# Search over biaxial strain in its plane for a chosen minimum direct gap of HfSeS (single layer)

At which biaxial strain in its plane does the minimum direct gap of HfSeS (single layer) reach 0.678 eV, within 0.030 eV? I answer this with PBEsol calculations in GPAW. Before these calculations, I relaxed the crystal structures with r2SCAN. Runs are possible at -1, 0, +1 and +2 %, and at no settings outside this list.

The first run, at +2 %, gives 0.962 eV. Because the first run, at the end of the range, gave a value that was too high, I could only move in one direction. I chose +1 % and obtained 0.847 eV. A linear estimate from the last two runs puts the target near -0.5 %, so I run at 0 %, the closest setting available. It gives 0.725 eV. Moving the same way again, I run at -1 %, since the last step did not go far enough. The result is 0.594 eV. Between the neighbouring settings -1 % and 0 % the result passes 0.678 eV, but it lands within the tolerance at neither. The nearest result is 0.725 eV, at 0 %. A straight-line estimate places the target at about -0.4 %.

For reference, here are all the runs from this workflow in the order in which they were carried out.

| strain (%) | minimum direct gap (eV) |
|---|---|
| 2 | 0.962 |
| 1 | 0.847 |
| 0 | 0.725 |
| -1 | 0.594 |